**Finding the biaxial strain in the (001) plane that gives LuNi2Si2 (I4/mmm) the wanted density of states near the Fermi level**

This entry searches for the biaxial strain in the (001) plane at which the density of states near the Fermi level of LuNi2Si2 (I4/mmm) is 0.635 states/eV per atom, allowing 0.006 states/eV per atom. r2SCAN calculations in VASP supply the values. For reference, the settings that can be run are -3, -2, -1 and 0 %. Values in between cannot be computed directly.

Starting at 0 %, the calculation gives 0.567 states/eV per atom. The value from the first run, taken at an end of the range, was too low. The settings left to try all lie on the same side of it. Of these, -1 % is next, with a result of 0.597 states/eV per atom. A linear estimate from the last two points puts the target near -2.3 %. I run at -2 %, the closest setting, and get 0.638 states/eV per atom. The target of 0.635 states/eV per atom is now met within the tolerance, so the search ends after three runs.

Below is the full list of these runs, in the order in which they were run.

```
strain (%)  DOS within 0.2 eV of the Fermi level (states/eV per atom)
0                                                               0.567
-1                                                              0.597
-2                                                              0.638
```